Search over strain along [110] under uniaxial stress for a wanted volume per atom of Zr3HfO8 (P-4m2)

The volume per atom of Zr3HfO8 (P-4m2) is to reach 10.929 Å³ within 0.009 Å³. The strain along [110] under uniaxial stress needed is found by calculations with PBEsol in GPAW. The available settings are limited to -3, -2, -1 and 0 %.

The first run, at 0 %, gives 10.988 Å³.

It is known that stretching a crystal usually gives it more volume. With the value too high, this favours -2 %, which gives 10.866 Å³.

The last two runs, joined by a straight line, put the target near -1.0 %. At -1 %, the closest setting available: 10.925 Å³.

The search is complete after three runs, as this result lies within tolerance.